At which strain along [100] under uniaxial stress does Zn3HgSe2S2 (Cm) have a uniaxial stress of -1.2 GPa? A deviation of up to 0.1 GPa is accepted. The search uses r2SCAN calculations run in VASP. Calculations can be performed at -1.5, -0.75, +0.75 and +1.5 % and at no other setting.

At -0.75 %, the first run gives -0.6 GPa. The last result was too high. It follows from physics that more stretching needs more tensile stress. The search accordingly proceeds to -1.5 %. The run gives -1.3 GPa. This matches the target of -1.2 GPa closely enough. The search ends. Interpolation between the runs places the exact value of -1.2 GPa at about -1.393 %.